### Share of Ga replaced by Al as a means of setting the mean nearest-neighbour distance of Nb3Ga3N8 (Pm)

This entry records the search for the share of Ga replaced by Al at which the mean nearest-neighbour distance of Nb3Ga3N8 (Pm) reaches 1.917 Å, within 0.002 Å. Each run is a rev-vdW-DF2 calculation performed in CP2K. Calculations are available only at the following settings: 0, 33.3, 66.7 and 100 %.

The search begins at 33.3 %, where the result is 1.933 Å. The value is too high, and one run alone does not indicate how the setting should change. A second calculation at 0 % yields 1.946 Å.

A straight line through the last two runs reaches the target at about 74 %. The nearest available setting is 66.7 %, which gives 1.916 Å. This lies within the tolerance around the target of 1.917 Å, and the search ends after three runs.